Finding the strain along [001] under uniaxial stress at which Zr3Ge3N8 (Imm2) reaches a target volume per atom

The task is to bring the volume per atom of Zr3Ge3N8 (Imm2) to 12.62 Å³, within 0.01 Å³, by changing the strain along [001] under uniaxial stress. Each run is a PBE calculation in VASP. The available settings are -1, 0, +1 and +2 %. Runs at any other setting are not possible.

The first run, at 0 %, gives 12.51 Å³. From physics we know that stretching a crystal usually gives it more volume. The current value is too low, so we move to +2 %. The result is 12.62 Å³. This is close enough to 12.62 Å³. The search ends after two runs.